We search 12 crystals that contain tellurium for a formation energy of −0.2045 eV/atom, with a tolerance of 0.0500 eV/atom. Candidates are calculated one by one using r2SCAN in VASP. The following table gives the known mean atomic mass for each candidate.

```json
[
  {"candidate": "GaInTeSe (Fmmm)", "mean atomic mass (u)": 98},
  {"candidate": "CsTe2O6 (Fd-3m)", "mean atomic mass (u)": 54},
  {"candidate": "ZnCd2TeSe2 (P-3m1)", "mean atomic mass (u)": 96},
  {"candidate": "Sb2As2Te3Se3 (Pm)", "mean atomic mass (u)": 101},
  {"candidate": "HgPb2Te2Se (I4mm)", "mean atomic mass (u)": 158},
  {"candidate": "Zn3Pb3TeS5 (P3m1)", "mean atomic mass (u)": 92},
  {"candidate": "RbYTeO (Pmm2)", "mean atomic mass (u)": 79},
  {"candidate": "CdPb3Te4 (I4/mmm)", "mean atomic mass (u)": 156},
  {"candidate": "Hg6TeS5 (C2)", "mean atomic mass (u)": 124},
  {"candidate": "GaIn3Te4 (I422)", "mean atomic mass (u)": 116},
  {"candidate": "Sn4Te3Se (C2/m)", "mean atomic mass (u)": 117},
  {"candidate": "Ge2As2Te4S (Cm)", "mean atomic mass (u)": 93}
]
```

Earlier results for crystals that contain tellurium suggest a rule. Those with a higher mean atomic mass mostly show a higher formation energy, and this steers the choice.

1. Starting with Zn3Pb3TeS5, we get −0.5705 eV/atom.
2. Since the value is below the target, the next choice is GaIn3Te4, whose mean atomic mass is higher at 116 u. The result is −0.3180 eV/atom.
3. A straight line through the last two results puts the target at a mean atomic mass of about 127 u. Of those left, Hg6TeS5 comes nearest (124 u), and it gives −0.1820 eV/atom.

This is the crystal the search was looking for.